Locating a required band gap among crystals that contain sulfur

Problem: 14 crystals that contain sulfur are candidates for a band gap of 3.12 eV, within 0.10 eV. We calculate them one by one with PBE0 in VASP. A separate method, PBE, was used to relax the structures first. Known beforehand is the mean atomic mass of every candidate:

\begin{tabular}{lr}
\hline
candidate & mean atomic mass (u) \\
\hline
TaPb2AsS6 (C2/m) & 86.3 \\
Cd2HgSe2S (I-4m2) & 102.6 \\
Ba3ZnP2S (P4/mmm) & 81.6 \\
HgPbSeS (P3m1) & 129.7 \\
Zn2Hg2SeS3 (P3m1) & 88.4 \\
Zn6TeS5 (P3m1) & 56.7 \\
K3SbS4 (Cmc2\_1) & 45.9 \\
Zn3HgTe2SeS (Cm) & 95.4 \\
TiSO5 (Pnma) & 22.8 \\
AgSbS2 (R3m) & 73.4 \\
Zn2CdS3 (Cmc2\_1) & 56.6 \\
LiAl5S8 (F-43m) & 28.5 \\
HfSO5 (Pnma) & 41.5 \\
Zn6Se5S (Cm) & 68.3 \\
\hline
\end{tabular}

Guide: in earlier results for crystals that contain sulfur, the band gap is mostly smaller where the mean atomic mass is higher. The first candidate is HgPbSeS, with a band gap of 1.53 eV. To bring the value up, we choose a lower mean atomic mass. Cd2HgSe2S has 102.6 u and gives 1.58 eV. Since the value is too low, AgSbS2 follows, its mean atomic mass being lower at 73.4 u. It yields 1.62 eV. This is too low, so a crystal with a lower mean atomic mass comes next: K3SbS4, with a mean atomic mass of 45.9 u. It gives 4.04 eV. Linear estimate from the last two results: a mean atomic mass of about 56.4 u. The closest remaining candidate is Zn2CdS3, at 56.6 u. It gives 3.54 eV. The last two results, on a straight line, meet the target at a mean atomic mass of about 65.6 u. Nearest among those left: Zn6Se5S, 68.3 u, giving 3.06 eV. This is the one looked for. It agrees with 3.12 eV within the tolerance.